Choosing share of Ni replaced by Pt to set the lattice parameter a of Co4Ni3Cu5 (Pmm2)

The aim is to find the share of Ni replaced by Pt at which Co4Ni3Cu5 (Pmm2) has a lattice parameter a of 2.633 Å, to within 0.005 Å. I use PET-OMat-S in UPET. Available settings: 0, 33.3, 66.7 and 100 %. Calculations at other settings are not possible.

Run one, at 0 %: 2.490 Å. My first run used the setting at one end of the range, and its result came out too low. That leaves only settings on one side, so I ran 66.7 % next, which gives 2.622 Å.

That moved toward the target without reaching it. The next run is further on, at 100 %, and gives 2.647 Å. I found no setting that works. The target of 2.633 Å lies between the results for 66.7 % and 100 %, which are neighbours in the list, yet both miss the tolerance. Closest: 66.7 %, with 2.622 Å. Linear interpolation puts the target near 81 %.